The question considered here is the share of Mo replaced by Mn at which MoC (WC type) attains a lattice parameter c of 2.7938 Å, with a tolerance of 0.0030 Å. Calculations with PBEsol, carried out in Quantum ESPRESSO 7.5, are used to answer it. Calculations are available only at 0, 5.56, 12.5 and 25 %.

Starting at 25 %, the calculation gives 2.7463 Å.

A value that is too low at the very edge of the range leaves only one direction open. Accordingly, 5.56 % is tried next, with a result of 2.7924 Å.

This is within the tolerance of the target, and the search ends here.